At which pressure does the band gap of TiSi5N8 (I-4) come to 2.825 eV? The tolerance is 0.005 eV. Runs are done with LDA in the unnamed plane-wave code. The choice is limited to 0, 3, 6 and 9 GPa. Runs at other settings are not possible.

First setting 0 GPa. The value comes out as 2.727 eV.

Run one was at an extreme setting. The value was below the target. Only one direction is left to search. 6 GPa was tried next. Result: 2.794 eV.

Drawing a straight line through the two latest runs points to about 8.8 GPa. So the next run is at 9 GPa, which gives 2.825 eV.

This is within the tolerance. The search ends here.